The question here is at which biaxial strain in the (100) plane the density of states near the Fermi level of Co2CuRu (Cm) reaches 1.35 states/eV per atom, within 0.01 states/eV per atom, and we answer it with PBEsol calculations in VASP. All crystal structures had been relaxed with PBE before these calculations were run. What we have to work with is a fixed set of settings, namely -3, -1.5, 0, +1.5 and +3 %.

Our opening run at 0 % yields 1.25 states/eV per atom. That's below the target. Since one run can't tell us the direction, we add a run at -1.5 %, which gives 1.22 states/eV per atom.

Wrong direction, so we turn around and try +1.5 %, which gives 1.30 states/eV per atom. From the last two runs, a straight line suggests about +3.4 %. So +3 % is next, being the nearest we have, and it comes out at 1.36 states/eV per atom. This lands close enough to 1.35 states/eV per atom, so we are done after four runs.